I looked for the strain along [100] under uniaxial stress that brings the volume per atom of Si (C2/m) to 21.23 Å³, within 0.02 Å³, using Tersoff in LAMMPS 22 Jul 2025 and trying one setting after another. Bear in mind that the calculations can be set up at 0, +1.2, +2.4 and +3.6 % and at no other settings.

At 0 %, the first calculation came out at 20.99 Å³. The value so far was too low, and since stretching a crystal usually gives it more volume, the next setting had to lie on the side that corrects this. I chose +1.2 %, which gave 21.11 Å³. On a straight line through the previous two points the target falls at about +2.4 %. Taking the nearest setting, +2.4 %, gave 21.22 Å³. Since this lies within the tolerance, the search was complete after three runs.